At which share of Se replaced by S does MgSe (zinc blende) reach a mean nearest-neighbour distance of 2.506 Å, within 0.006 Å? We answer this with r2SCAN calculations in VASP 6.6.1. Any run has to use one of 0, 25, 50 and 100 %.

First, at 0 %: 2.571 Å. Since the opening run used a limiting setting and its value was too high, only one side is left to try. Running 50 % next gives 2.488 Å. The results at 0 % and 50 % enclose the target, so 25 % comes next and yields 2.507 Å. That is close enough to the target of 2.506 Å, and the search stops here. Between the runs, an interpolation puts exactly 2.506 Å at about 26.3 %.